### Which pressure gives MgCu2 (cubic Laves) the volume per atom I want

The question here is which pressure gives MgCu2 (cubic Laves) a volume per atom of 13.020 Å³, within 0.090 Å³. I calculated it with PBEsol in ABINIT. The only settings available for runs are 0, 5, 10 and 15 GPa.

At 10 GPa the result is 12.833 Å³.

The result so far is too low. Since pressure lowers the volume per atom, I moved to 5 GPa, which gives 13.300 Å³. Between 5 GPa and 10 GPa there is no further setting to try, and neither result is close enough to 13.020 Å³. The nearer of the two is 10 GPa, at 12.833 Å³. If the result changed linearly between them, the target would be reached near 8.0 GPa.